The task: find the pressure at which CaZn2Sb2 (P-3m1) has a mean nearest-neighbour distance of 2.7517 Å, within 0.0010 Å. We use PET-OMAD-S in UPET for each run. The calculations can be done at 0, 0.5, 1, 1.5 and 2 GPa. No other settings are available.

At 0 GPa, the first run gives 2.7710 Å. The last value was too high. Since pressure usually brings the atoms closer together, the right move is toward 1 GPa. The result there is 2.7561 Å. Using a straight line through the last two runs, we expect the target near 1.30 GPa. The closest setting is 1.5 GPa, and it gives 2.7492 Å. Neither 1 GPa nor 1.5 GPa gives a result within the tolerance. These two settings sit next to each other, and 2.7517 Å lies between what they give. So there is no setting left to try. The nearest result comes from 1.5 GPa: 2.7492 Å. Joining the two results with a straight line gives about 1.32 GPa for the target.

Below is a list of every run just described, kept in the order they were carried out.

```
pressure (GPa),mean nearest-neighbour distance (Å)
0,2.7710
1,2.7561
1.5,2.7492
```